## Screening crystals of space group P-4m2 by effective hole mass

Search among 13 crystals of space group P-4m2 for an effective hole mass of 1.5 mₑ within 0.1 mₑ, calculating one candidate at a time with r2SCAN in the unnamed plane-wave code.

Earlier calculations give the minimum direct gap of each candidate:

| candidate | minimum direct gap (eV) |
|---|---|
| Hf4SiGeSn2O16 | 4.013 |
| Sc3AgAs2Se2 | 1.662 |
| Al3CuP2Se2 | 1.214 |
| MgZn2PbTe4 | 1.756 |
| Al2BiAs | 0.560 |
| CaZnO2 | 2.416 |
| LuNbO4 | 2.359 |
| LaTaO4 | 3.114 |
| AlGaIn2Sb4 | 0.447 |
| Cs2Pb2Br3Cl3 | 2.222 |
| ZrTiCo2As2 | 1.490 |
| LiGa3As2Se2 | 1.225 |
| ZnCdTe2 | 1.346 |

The choice is guided by earlier results for crystals of space group P-4m2: where the minimum direct gap is larger, the effective hole mass is mostly larger.

Run 1 is ZrTiCo2As2, with effective hole mass at 1.1 mₑ. That is too low, so the next candidate has a larger minimum direct gap: MgZn2PbTe4, with 1.756 eV. It gives 0.7 mₑ. MgZn2PbTe4 moved away from the target, against the rule of thumb, so minimum direct gap is not all that counts. The search continues. As the value is below the target, CaZnO2 is tried next, having a larger minimum direct gap (2.416 eV). It yields 3.4 mₑ. By a straight line through the last two points, the target lies near 1.952 eV in minimum direct gap. Cs2Pb2Br3Cl3 (2.222 eV) is nearest and gives 0.2 mₑ. The value lies below the target, and a candidate with a larger minimum direct gap is taken: LuNbO4 (2.359 eV), which gives 1.5 mₑ. This is the crystal sought, found after five runs.